The goal is the biaxial strain in the (010) plane at which TaReMo2S8 (Pmm2) has an effective hole mass of 0.74 mₑ, to within 0.01 mₑ. Each run uses PBE+D3(BJ) in GPAW. The available settings are -1, 0, +1 and +2 %. No others can be computed.

We start at +1 % and get 0.68 mₑ. The value is too low. One run cannot tell the direction. We try -1 % next and get 0.78 mₑ. The linear estimate from the last two runs is about -0.2 %. We take 0 %, the nearest available, and obtain 0.72 mₑ. -1 % and 0 % are neighbours, and the target of 0.74 mₑ falls between their results. Neither is close enough. The better of the two is 0 %, at 0.72 mₑ. Between them, a straight line crosses 0.74 mₑ at about -0.3 %.